Target: a bulk modulus of 67.83 GPa within 5.00 GPa, among 16 crystals that contain indium. Each candidate was calculated individually with PET-OMat-S using UPET 0.3.1.

Earlier calculations give the following values of the mean nearest-neighbour distance for the candidates.

| candidate | mean nearest-neighbour distance (Å) |
|---|---|
| InFeBi2O6 (R3) | 2.124 |
| Y2Sc2InN5 (R3m) | 2.339 |
| In6PN5 (Cm) | 2.214 |
| ZrInFeAu (P4mm) | 2.839 |
| AlIn2BP4 (Cm) | 2.235 |
| MgTiIn2S6 (R3) | 2.485 |
| GaIn3Sb3As (Pmm2) | 2.753 |
| GaIn7Sb7P (Cm) | 2.755 |
| InAlN2 (P3m1) | 1.967 |
| InAg6Sn (Pmm2) | 2.932 |
| In3AsP2 (Cc) | 2.596 |
| Al3Ga4InAs8 (Pm) | 2.493 |
| ZnIn2S4 (Aem2) | 2.425 |
| AlIn5SbAs4P (Pm) | 2.615 |
| ScIn3O6 (R3) | 2.127 |
| CrInCoCu (P4mm) | 2.568 |

Earlier results for crystals that contain indium show that those with a larger mean nearest-neighbour distance mostly have a lower bulk modulus. This trend guided the choice of candidates.

The first candidate is CrInCoCu, with a bulk modulus of 110.21 GPa.

To lower the result, a candidate with a larger mean nearest-neighbour distance was selected: ZrInFeAu, with 2.839 Å. It gives 97.37 GPa.

Too high. Moving to a larger mean nearest-neighbour distance, the next candidate is InAg6Sn (2.932 Å), which yields 70.13 GPa.

The target is met by InAg6Sn, which gives 70.13 GPa. The search took three runs.